## Determination of the pressure that sets the mean nearest-neighbour distance of CuRh2O4 (spinel)

This search looks for the pressure that gives CuRh2O4 (spinel) a mean nearest-neighbour distance of 1.966 Å, allowing 0.002 Å. All runs are done in Quantum ESPRESSO with PBEsol. The available settings are restricted to 0, 3, 6 and 9 GPa.

Starting point: 6 GPa, with a result of 1.978 Å.

With the result too high, the search turns to the side indicated by physics: pressure usually brings the atoms closer together. Accordingly, 9 GPa is run next and returns 1.966 Å. The result matches 1.966 Å within the tolerance. The search ends here.